A target effective hole mass in crystals of space group C2/m

Take 9 crystals of space group C2/m. We're looking for an effective hole mass of 0.4 mₑ, to within 0.1 mₑ. We compute one candidate at a time, with PBE in VASP. Each candidate has a known band gap from earlier calculations. They are listed below.

| candidate | band gap (eV) |
|---|---|
| CsRbCa2Y2Te6 | 1.41 |
| Sc4GaN5 | 0.45 |
| Pb6Se5O | 0.39 |
| HfSiGe4N8 | 0.89 |
| KHf2BiO6 | 3.06 |
| K4NaCl5 | 5.00 |
| KYC4 | 2.21 |
| Bi4PBrO4 | 0.42 |
| NaSn2BiO6 | 1.89 |

We look at earlier results for crystals of space group C2/m. Those with a larger band gap mostly show a larger effective hole mass. So we choose with that in mind.

1. The first run is NaSn2BiO6, and it gives 3.2 mₑ.
2. Too high. So next we want a smaller band gap. That's Pb6Se5O, at 0.39 eV. It gives 0.1 mₑ.
3. From the last two points, a straight line gives a band gap of roughly 0.54 eV. Sc4GaN5 is closest among the rest, at 0.45 eV. We get 0.4 mₑ.

So this is the crystal we were looking for.